The aim is to find, among 9 crystals that contain gallium, a crystal whose effective electron mass is 0.22 mₑ, to within 0.02 mₑ. Candidates are calculated one after the other using RPBE in Quantum ESPRESSO 7.5. Each crystal structure had first been relaxed with PBE, and these calculations build on that.

The table below lists the minimum direct gap of each candidate, taken from earlier calculations.

```
candidate           minimum direct gap (eV)
LaLuGa2O6 (P4/mmm)                    3.567
Ga3InB4O12 (R32)                      2.735
AlGaIn2O6 (Cm)                        1.532
Ga3InP4 (R3m)                         0.992
LaYGa2O6 (P4/mmm)                     3.587
LaScGa2O6 (P4/mmm)                    2.369
Ga3AlN4 (Pm)                          2.327
AlGa2InO6 (Cm)                        2.278
ScAlGa2O6 (Cm)                        3.285
```

As a guide, earlier results show that crystals that contain gallium with a larger minimum direct gap mostly have a larger effective electron mass.

The first crystal calculated is LaLuGa2O6. Its effective electron mass is 0.68 mₑ.

That is above the target. Next comes AlGa2InO6, with a smaller minimum direct gap of 2.278 eV, and it gives 0.26 mₑ.

Too high. Moving to a smaller minimum direct gap, the next choice is AlGaIn2O6 (1.532 eV), which yields 0.22 mₑ.

That matches 0.22 mₑ within the tolerance, so this crystal is the one sought, found after three runs.